**Biaxial strain in the (10-10) plane as a control on the band gap of AlIn3O6 (R3)**

For AlIn3O6 (R3), we search for the biaxial strain in the (10-10) plane that yields a band gap of 1.456 eV within 0.020 eV, running PBE calculations in VASP 6.6.1. Runs are available at -2.4, -1.2, 0, +1.2 and +2.4 % and at no other settings.

We begin at +2.4 % and obtain 1.341 eV. Because the opening run already sits at the end of the range and falls short of the target, the search can only continue in one direction. The next run uses 0 % and yields 1.565 eV. A straight line through the last two runs reaches the target at about +1.2 %. The nearest available setting is +1.2 %, and it gives 1.464 eV. With this result inside the tolerance, the search concludes.